The question addressed here is which of 10 crystals that contain zirconium has a formation energy of -1.478 eV/atom, within 0.050 eV/atom. The formation energy is calculated for one candidate at a time with PBE+D3(BJ) in VASP.

Previous calculations have established the mean nearest-neighbour distance of each candidate, and these values are summarized in the table.

```json
[
  {"candidate": "Zr3VSe6S2 (Pm)", "mean nearest-neighbour distance (Å)": 2.55},
  {"candidate": "Zr2HfSnS8 (Cm)", "mean nearest-neighbour distance (Å)": 2.54},
  {"candidate": "ZrTiTaNbS8 (P2/m)", "mean nearest-neighbour distance (Å)": 2.46},
  {"candidate": "ZrNCl (R-3m)", "mean nearest-neighbour distance (Å)": 2.34},
  {"candidate": "Zr2VTe3Se3 (P3m1)", "mean nearest-neighbour distance (Å)": 2.69},
  {"candidate": "ZrMoPI (Pmm2)", "mean nearest-neighbour distance (Å)": 2.64},
  {"candidate": "ZrHf2S6 (P-31m)", "mean nearest-neighbour distance (Å)": 2.54},
  {"candidate": "ZrHfCl4F4 (P2)", "mean nearest-neighbour distance (Å)": 2.14},
  {"candidate": "ZrTeSe (Pm)", "mean nearest-neighbour distance (Å)": 2.75},
  {"candidate": "ZrSn3Se6S2 (P3m1)", "mean nearest-neighbour distance (Å)": 2.67}
]
```

For crystals that contain zirconium, the mean nearest-neighbour distance and the formation energy have been found to rise together in most cases, which informs the selection of the next candidate. The first calculation concerns ZrMoPI and yields a formation energy of -0.490 eV/atom. This result is too high, so a crystal with a smaller mean nearest-neighbour distance is taken next: ZrNCl, whose mean nearest-neighbour distance is 2.34 Å. It gives -1.949 eV/atom. A straight line through the last two results places the target at a mean nearest-neighbour distance of about 2.44 Å. Among the remaining candidates, ZrTiTaNbS8 comes nearest, with 2.46 Å, and gives -1.321 eV/atom. Taken together with the guiding rule, the results place the mean nearest-neighbour distance of the desired crystal between 2.34 Å and 2.46 Å, in keeping with the target of -1.478 eV/atom. No candidate yet to be examined has a mean nearest-neighbour distance in this range, and the search therefore concluded without a result. Of the crystals computed, ZrTiTaNbS8 came closest, with -1.321 eV/atom.